## Biaxial strain in the (010) plane as a means of setting the volume per atom of Si7Ge (Cm)

This page records a search for the biaxial strain in the (010) plane that brings the volume per atom of Si7Ge (Cm) to 19.889 Å³ (tolerance 0.050 Å³), using r2SCAN as implemented in VASP. Calculations are available only at -1.6, -0.8, 0, +0.8 and +1.6 %.

Starting at 0 %, the calculation returns 20.400 Å³.

So far the value is too high. It is known that stretching a crystal usually gives it more volume. The search therefore continues with -0.8 %, and the result is 20.152 Å³.

Fitting a straight line to the two most recent points suggests about -1.65 %. The closest setting that can be used is -1.6 %, where the result is 19.911 Å³.

This agrees with the target of 19.889 Å³ within the tolerance, and the search ends after three runs.

The complete set of runs, in the order in which they were made, is given in the following table.

```
strain (%)  volume per atom (Å³)
0                         20.400
-0.8                      20.152
-1.6                      19.911
```